Matching a target minimum direct gap within a set of crystals with the rock-salt structure

This search examines 10 crystals with the rock-salt structure for a minimum direct gap of 11.6 eV, with a tolerance of 0.2 eV. Each candidate is calculated individually with HSE06@PBE, using GPAW 26.7.0. The geometries were taken from an earlier relaxation with r2SCAN. The mean atomic mass of each candidate is already known and is listed below.

<table>
<tr><th>candidate</th><th>mean atomic mass (u)</th></tr>
<tr><td>AgI</td><td>117.4</td></tr>
<tr><td>RbBr</td><td>82.7</td></tr>
<tr><td>NaF</td><td>21.0</td></tr>
<tr><td>NaI</td><td>74.9</td></tr>
<tr><td>NaBr</td><td>51.4</td></tr>
<tr><td>SrSe</td><td>83.3</td></tr>
<tr><td>SrO</td><td>51.8</td></tr>
<tr><td>LiF</td><td>13.0</td></tr>
<tr><td>NaCl</td><td>29.2</td></tr>
<tr><td>AlN</td><td>20.5</td></tr>
</table>

The choice of candidates is guided by earlier results for crystals with the rock-salt structure, in which a higher mean atomic mass mostly accompanies a smaller minimum direct gap. The first candidate is SrO, with a calculated minimum direct gap of 5.1 eV. Since the result is too low, the search moves to a lower mean atomic mass. The candidate LiF, whose mean atomic mass is 13.0 u, gives 11.6 eV. Accordingly, this is the crystal sought, and the search is concluded.